The question was which share of Pb replaced by Sn gave CsPbBr3 (cubic perovskite) a lattice parameter a of 5.853 Å, within 0.006 Å. It was answered with calculations using r2SCAN in VASP 6.6.1. Only the settings 0, 25, 50, 75 and 100 % were available for the runs.

The first run, at 100 %, gave 5.827 Å.

The first run sat at one end of the range of settings and fell short of the target. With settings left on one side only, 50 % was chosen next. It gave 5.883 Å.

A straight line through the last two runs reached the target at about 77 %. The nearest setting available was 75 %, which gave 5.856 Å.

The result lay close enough to the target of 5.853 Å, so the search stopped here.